# Locating the pressure at which GaNi2Ru (Heusler) reaches a set maximum atomic spin moment

The aim is to find the pressure at which GaNi2Ru (Heusler) has a maximum atomic spin moment of 0.55 μB, to within 0.01 μB. Calculations use PBE in Quantum ESPRESSO 7.5. Only the settings 0, 4, 8 and 12 GPa can be computed, and the search is restricted to them.

Starting from 0 GPa, the calculation returns 0.71 μB. Run one was made at the edge of the available settings. Its value was too high, which leaves settings on one side only. Setting 4 GPa comes next and gives 0.62 μB. From the last two runs, a linear estimate gives 7.1 GPa. At 8 GPa, the closest available setting, the result is 0.58 μB. A straight line through the last two runs reaches the target at about 11.0 GPa. The nearest available setting is 12 GPa, which gives 0.55 μB. That meets the target of 0.55 μB within the tolerance. The search ends after four runs.